The aim is to find the strain along [010] under uniaxial stress at which the minimum direct gap of TiAl2O5 (Cmc2_1) reaches 3.29 eV, to within 0.01 eV. This is determined from calculations with PBEsol in GPAW 26.7.0. Runs can be carried out at 0, +1, +2 and +3 %, and nowhere in between.

The first run, at 0 %, gives 3.39 eV. A value above the target from the first run, taken at an end of the range, leaves only one direction open. Next in that direction is +1 %, with a result of 3.34 eV. A linear estimate from the last two runs puts the target at roughly +2.0 %. The closest setting available is +2 %, and it gives 3.29 eV. That is close enough to the target of 3.29 eV, and the search stops after three runs.